At which pressure does the lattice parameter c of Al2CuAg2Ir (P-4m2) reach 5.435 Å, within 0.006 Å? To answer this I ran calculations with PBEsol in VASP 6.6.1. Runs are possible only at the following settings: 0, 4, 8, 12 and 16 GPa.

At 0 GPa, the first calculation gave 5.451 Å. It is known that pressure usually shortens the lattice parameters. As the value was too high, the next run used 8 GPa, and the result was 5.399 Å. The last two runs, joined by a straight line, suggest about 2.5 GPa. At 4 GPa, the nearest setting available, the result was 5.423 Å. The target of 5.435 Å falls between the results for the neighbouring settings 0 GPa and 4 GPa. Since neither result is within the tolerance, no setting qualifies. The best available is 4 GPa, with 5.423 Å, and a linear estimate between the two results gives about 2.3 GPa.